# Search for the biaxial strain in the (0001) plane that sets the density of states near the Fermi level of TaFeP2I2 (P-6m2)

We determine, with vdW-DF-cx calculations in SIESTA 5.4.2, the biaxial strain in the (0001) plane that brings the density of states near the Fermi level of TaFeP2I2 (P-6m2) to 0.598 states/eV per atom within 0.005 states/eV per atom. All calculations start from structures relaxed with PBE+D3(BJ). The available settings are limited to -1.6, -0.8, 0, +0.8 and +1.6 %.

The first run, at -1.6 %, gives 0.582 states/eV per atom.

The value from the first run, at the end of the range, is too low. The search therefore continues on the one remaining side with -0.8 %, which yields 0.595 states/eV per atom. With this result inside the tolerance, the search is complete after two runs.